The aim was to find which of 12 films that contain aluminium had an ionisation energy of 6.508 eV, within 0.070 eV. The ionisation energy was calculated for one candidate at a time with LDA in GPAW. Relaxation of the structures had been done with PBE, ahead of the calculations listed here.

Values of the band gap from earlier calculations are given below for all candidates.

| candidate | crystal structure | film | band gap (eV) |
|---|---|---|---|
| AlCuSe2(110) | I-42d | 10.0 Å | 1.22 |
| Al4As3F3(010) | Cm | 7.9 Å | 1.76 |
| AlGa2P3(11-20) | P3m1 | 7.8 Å | 1.25 |
| KAlF4(100) | I-4m2 | 14.6 Å | 5.88 |
| Al2SeS(100) | Pmn2_1 | 5.6 Å | 0.54 |
| AlGa2As3(010) | Imm2 | 6.1 Å | 0.32 |
| AlGa4P5(010) | Imm2 | 9.7 Å | 0.96 |
| Al2B5N7(110) | – | 9 Å, Al at the surface | 0.24 |
| Al2GaP3(100) | I-4m2 | 5.8 Å | 0.43 |
| AlInS3(10-10) | R-3 | 7.3 Å | 1.31 |
| AlGaO3(0001) | R-3 | 8.9 Å | 3.43 |
| Al2SbAs(100) | P-4m2 | 19.1 Å | 0.60 |

Among films that contain aluminium, earlier results had shown that the ionisation energy was mostly higher where the band gap was larger. The candidates were picked with this in mind.

First, Al2GaP3(100) was calculated: 5.753 eV. This was too low, so a crystal with a larger band gap came next: AlInS3(10-10), whose band gap was 1.31 eV. It gave 6.555 eV. Its result matched 6.508 eV within the tolerance, which made it the crystal looked for.